The task is to find the pressure at which the density of ZrTiS4 (P-4m2) reaches 4.311 g/cm³, within 0.020 g/cm³. Each run is an LDA calculation in GPAW. Calculations can be performed at 0, 4, 8, 12 and 16 GPa only.

Starting at 12 GPa, the run returns 4.425 g/cm³. 4 GPa is chosen next because the value is too high and pressure raises the density. The calculation returns 4.180 g/cm³. Drawing a straight line through the last two results puts the target near 8.3 GPa. The next run uses 8 GPa and gives 4.309 g/cm³. That lies within the tolerance, which ends the search.